The question is which of the 11 crystals that contain fluorine reaches a volume per atom of 15.96 Å³ within 0.40 Å³. Each candidate gets its own calculation with PBE+D3(BJ) in VASP.

The candidates and their known mean atomic mass are as follows:

```
candidate,structure,mean atomic mass (u)
SnBiF,P3m1,115.56
Ba2SnPbF8,P4mm,62.71
SeF4,P2_12_12_1,30.99
CuAgF4,P2_1/c,41.23
Zn2PF,P-6m2,45.18
YAgNF,P3m1,57.45
CuAgF2,P4/mmm,52.35
LiYH2F2,R3m,22.64
In2BiF,P4/nmm,114.40
MgB2F8,P-3m1,17.99
AgSbBr2F2,Pmn2_1,71.24
```

For crystals that contain fluorine, earlier results link mean atomic mass and volume per atom. A higher mean atomic mass usually comes with a larger volume per atom. The next candidate is chosen on this basis.

First comes Ba2SnPbF8, with a volume per atom of 17.83 Å³. Since this exceeds the target, the search moves to a lower mean atomic mass. Zn2PF has 45.18 u and gives 16.73 Å³. By a straight line through the last two results, the target lies near a mean atomic mass of 32.91 u. SeF4 comes closest among the rest (30.99 u) and gives 16.04 Å³. This crystal is the one sought. No further candidates need checking.